At what biaxial strain in the (001) plane does the minimum direct gap of GaP (zinc blende) reach 1.42 eV, within 0.02 eV? This is determined by calculations with PBE in ABINIT 10.8.3. The available settings are limited to -0.8, 0, +0.8 and +1.6 %, and no runs can be made at other values.

The search begins at 0 %, with a result of 1.56 eV. Too high. With one run only, the direction is unclear, and a second run at -0.8 % is made. It yields 1.60 eV. The change moved away from the target. A run on the other side, at +0.8 %, gives 1.43 eV. The result lies within the tolerance of the target value, so the search is complete after three runs.

For reference, the runs are collected in the following table in the order carried out.

```
strain (%),minimum direct gap (eV)
0,1.56
-0.8,1.60
0.8,1.43
```